We want the biaxial strain in the (100) plane at which Si2GeO6 (C222) has a volume per atom of 14.798 Å³, within 0.020 Å³. To find it, runs are made with PBEsol in VASP. The choice of settings is limited to -1, 0, +1 and +2 %, and no further values can be calculated.

The search starts at 0 %. The result there is 14.657 Å³. The current value is too low. It is known that stretching a crystal usually gives it more volume, so the appropriate next step is +2 %, for which the value is 14.951 Å³. A linear estimate from the last two runs puts the target at roughly +1.0 %. We therefore run at +1 %, the closest available setting, and obtain 14.805 Å³. This is within the tolerance of the target, and the search is complete.